The task is to find, among 16 sheets that contain tellurium, a crystal with an ionisation energy of 6.16 eV, to within 0.04 eV, calculating one candidate at a time with HSE06 in VASP. The geometries used here come from an earlier relaxation with PBE.

To start with, this is the band gap of each candidate from earlier calculations:

```
candidate      band gap (eV)
Hf3TeSe5                0.85
In4Te2SeS               1.96
Bi4Sb2Te3Se6            1.32
Hf3TeS5                 0.80
Y2Te2S                  1.35
Bi2TeSe2                1.60
GaIn3Te2SeS             2.03
FePTe3                  1.15
Zr2Hf2TeSe3S4           1.00
CrSiTeS2                1.68
Bi3SbTe3Se3             0.91
CrMoGe2Te6              0.88
BiAs3Te4Se2             0.98
Hf2Sn2TeSe4S3           0.65
Bi4TeS5                 1.60
BiSb5Te3Se6             1.23
```

Among earlier results for sheets that contain tellurium, those with a larger band gap mostly have a higher ionisation energy, so that is what guides the choice here.

1. The first candidate is Bi3SbTe3Se3, with an ionisation energy of 5.70 eV.
2. Since that is too low, Bi4Sb2Te3Se6, with a larger band gap of 1.32 eV, is next. Result: 6.07 eV.
3. A straight line through the last two results puts the target at a band gap of about 1.42 eV. Among the candidates left, Y2Te2S comes nearest with 1.35 eV, and it gives 6.16 eV.

With that result, close to 6.16 eV, this crystal is the one the search was looking for.